## Finding a target volume per atom among crystals of space group Cmmm

I tried to identify which of 11 crystals of space group Cmmm has a volume per atom matching 21.1 Å³ within 0.4 Å³. For this I ran PBE calculations in VASP, one candidate at a time. For every candidate the mean atomic mass was known beforehand, as shown in the table.

```
candidate  mean atomic mass (u)
RuSi6                     38.51
Be2Se                     32.33
Mg2CdO3                   34.84
NbTeS4                    58.12
K4TeBr2                   63.40
AlRu                      64.03
Ge2N                      53.09
Al3Sb2P                   59.24
LiAl4O                    21.81
HfW3Si                   151.62
ScAs6                     70.64
```

My choice was guided by a trend in earlier results for crystals of space group Cmmm: those with a higher mean atomic mass mostly also have a larger volume per atom. The first candidate I calculated was AlRu, and its volume per atom came out as 15.7 Å³. This was too low, so I chose a crystal with a higher mean atomic mass next: ScAs6, whose mean atomic mass is 70.64 u. It gave 21.2 Å³. I took this crystal as the answer, having made two runs.